## Selecting from crystals of four elements by volume per atom

This entry records a search among 9 crystals of four elements for one with a volume per atom of 17.62 Å³, within 0.70 Å³. Candidates are calculated one after another with rVV10, using the unnamed code.

Each candidate's mean atomic mass is available beforehand and is given in the table.

```
candidate	mean atomic mass (u)
Ba2TiSnO6 (P4/mmm)	53.7
Sc2Ge2Se2S3 (P3m1)	54.4
SnBiSbSe4 (R3m)	109.3
Sn2Te2SeS (Cm)	100.6
In2GeBi2Te7 (P-3m1)	134.5
CdCuPb2O4 (I4mm)	81.8
NiCuH4O4 (P-1)	19.0
TeH4CN2 (Pnma)	21.5
ScNbPb2F6 (Amm2)	66.6
```

Among crystals of four elements, a higher mean atomic mass has mostly gone with a larger volume per atom in earlier results. The search uses this to pick the next candidate.

Starting with Ba2TiSnO6, the result is 13.90 Å³.

This is too low, so a crystal with a higher mean atomic mass is tried next: ScNbPb2F6, whose mean atomic mass is 66.6 u. It gives 16.52 Å³.

A straight line through the last two results puts the target at a mean atomic mass of about 72.0 u. Of the candidates left, CdCuPb2O4 comes nearest (81.8 u), and it gives 17.40 Å³.

This crystal is therefore the one that was looked for, and no further candidates need checking.